Which of 8 crystals with the Heusler structure that contain bismuth has a band gap of 0.636 eV, within 0.030 eV? The band gap is calculated with r2SCAN in VASP 6.6.1, one candidate at a time. Values of the formation energy from earlier calculations are collected below for all candidates.

```
candidate  formation energy (eV/atom)
Ca2AuBi                       -0.9345
CoAg2Bi                        0.4676
RbK2Bi                        -0.5103
CuAu2Bi                        0.2479
FeRu2Bi                        0.3049
CsNa2Bi                       -0.4694
Li2AgBi                       -0.3579
CsK2Bi                        -0.5283
```

Guiding the choice here is a trend from earlier results for crystals with the Heusler structure that contain bismuth, in which a higher formation energy mostly comes with a smaller band gap.

The first candidate is RbK2Bi, with a band gap of 0.758 eV. Since the result is too high, CsNa2Bi is chosen for its higher formation energy (-0.4694 eV/atom). It gives 0.645 eV. This is within the tolerance of the target, so this crystal is the one sought.